We search 10 crystals of two elements for a transverse speed of sound of 4.315 km/s, allowing 0.070 km/s. The transverse speed of sound of each candidate is computed separately with rigid-ion Morse in LAMMPS 22 Jul 2025. The table below lists the mean atomic mass of each candidate, which is already known:

| candidate | mean atomic mass (u) |
|---|---|
| SrO (zinc blende) | 51.8 |
| GeO2 (Pa-3) | 34.9 |
| SnO2 (P4_2/mnm) | 50.2 |
| Al2O3 (R-3c) | 20.4 |
| ZrO2 (P2_1/c) | 41.1 |
| NiO (R-3m) | 37.3 |
| TiO2 (Pbca) | 26.6 |
| ZnO (rock salt) | 40.7 |
| TiO2 (rutile) | 26.6 |
| TiO2 (I4_1/amd) | 26.6 |

For crystals of two elements, earlier results link a higher mean atomic mass to a lower transverse speed of sound in most cases. Candidates are picked with this in mind.

1. The calculation for Al2O3, the first candidate, yields a transverse speed of sound of 5.761 km/s.
2. The result exceeds the target. We move to a higher mean atomic mass and take GeO2 (34.9 u), which yields 4.332 km/s.

This crystal falls within the tolerance and is therefore the match. The search took two runs.